## Looking through crystals of two elements for the right Debye temperature

The task is to pick out, from 11 crystals of two elements, one with a Debye temperature of 1147.15 K within 40.00 K. The candidates are calculated singly with GFN1-xTB in tblite.

Here is the volume per atom of every candidate, as found in earlier calculations.

```
candidate,volume per atom (Å³)
Ge3Sn2 (Cm),27.350
SiC3 (Imm2),8.353
Nb5S4 (I4/m),17.457
SiGe (Pm),23.093
BP (zinc blende),11.969
Ir7W (Fm-3m),15.264
Ge7C (P-43m),21.260
Si5Sn (I-4m2),23.395
SiGe (P-3m1),23.086
SiSn2 (P3m1),29.762
TaNb6 (I4/mmm),18.745
```

In earlier results for crystals of two elements, those with a larger volume per atom have tended to show a lower Debye temperature, and we use that to choose the next candidate. We began with Ge7C, whose Debye temperature comes out at 322.12 K. The result is below the target, so the next pick has a smaller volume per atom. That is SiC3, with 8.353 Å³, and it gives 1310.33 K. Going by a linear estimate from the last two results, the target lies at a volume per atom of about 10.484 Å³. The best match left is BP at 11.969 Å³, giving 977.97 K. Here is where things stand: no remaining candidate has a volume per atom between 8.353 Å³ and 11.969 Å³, which is the window the results and the search rule point to. The nearest value we found was 1310.33 K, for SiC3. That closes the search.